Among 15 crystals that contain phosphorus, one is sought whose band gap equals 2.538 eV to within 0.100 eV. Calculations with HSE06 in Quantum ESPRESSO are made for a single candidate at a time. Prior to these calculations, all structures had been relaxed using r2SCAN. Each candidate's mean atomic mass is known beforehand and is given in the table below.

\begin{tabular}{lr}
\hline
candidate & mean atomic mass (u) \\
\hline
CaSiP2 (I-42d) & 32.5 \\
Ba2AuP (Heusler) & 125.7 \\
Sr3P4 (Fdd2) & 55.3 \\
KCdP (P4/nmm) & 60.8 \\
P3N5 (Imm2) & 20.4 \\
CaZn2P2 (P-3m1) & 46.6 \\
B2PN (P3m1) & 16.7 \\
NiSi3P4 (I-42m) & 33.4 \\
Mg3P2 (P-3m1) & 27.0 \\
K5PS4Cl2 (Amm2) & 35.5 \\
Ca3P2 (P-3m1) & 36.4 \\
BP (zinc blende) & 20.9 \\
RbCdP (P4/nmm) & 76.3 \\
Li3PO4 (Pnma) & 14.5 \\
CaMgSi2P4 (I-4) & 30.6 \\
\hline
\end{tabular}

Previous results show a tendency, within crystals that contain phosphorus, for a higher mean atomic mass to go with a smaller band gap. This informs the order in which candidates are examined.

First to be calculated is BP, with a band gap of 2.047 eV.

This is too low, so a crystal with a lower mean atomic mass comes next: Li3PO4, whose mean atomic mass is 14.5 u. It gives 7.815 eV.

Since the result is above the target, P3N5 is chosen next for its higher mean atomic mass of 20.4 u. Its result is 4.172 eV.

The search ends without a match. Judging by the results so far and the rule used to guide the search, the sought crystal should have a mean atomic mass between 20.4 u and 20.9 u, yet none of the untried candidates falls within that range. The closest result was that of BP, at 2.047 eV.